### Tuning the density of MgCo6Ge6 (P6/mmm) by share of Ge replaced by Si

Which share of Ge replaced by Si gives MgCo6Ge6 (P6/mmm) a density of 6.6 g/cm³, within 0.1 g/cm³? Runs with PET-OMat-S in UPET settle it. Only 0, 33.3, 66.7, 83.3 and 100 % are available as settings for the runs.

At 83.3 %, the first result is 6.2 g/cm³. Since one run cannot tell which way raises the value, the next run is at 100 %, giving 5.9 g/cm³. A linear estimate based on the last two runs gives about 61 %. The closest setting available is 66.7 %, with 6.6 g/cm³. The result is close enough to 6.6 g/cm³, and the search ends here.